**Finding the pressure at which HfTiO4 (P-4m2) reaches a chosen change in volume per atom**

Using VASP with r2SCAN, several runs were made to find the pressure at which HfTiO4 (P-4m2) has a change in volume per atom of −1.505 %, allowing a difference of 0.200 %. Only a fixed set of settings is available for the runs, namely 3, 6, 9 and 12 GPa.

The first run, at 6 GPa, gives −2.953 %. The result lies below the target, but with only one run it is not clear which way to move. A second run at 9 GPa gives −4.207 %. The last two results suggest, using a straight line, that the target lies at about 2.5 GPa. The run at 3 GPa, the nearest available setting, gives −1.549 %. This is within the tolerance of the target, so the search ends here.